### Volume per atom of Zr2Hf3TiN6 (C2/m) as a function of strain along [001] under uniaxial stress

We want the strain along [001] under uniaxial stress at which Zr2Hf3TiN6 (C2/m) has a volume per atom of 11.571 Å³, with a tolerance of 0.010 Å³. Each run is an r2SCAN calculation in VASP. The available settings are 0, +1.2, +2.4 and +3.6 %. Values between them cannot be run.

We start at 0 %. The result is 11.438 Å³. The next run uses +2.4 % and gives 11.570 Å³. This choice follows from two facts: the value so far is too low, and stretching a crystal usually gives it more volume. This lies within the tolerance around the target, and the search is complete after two runs.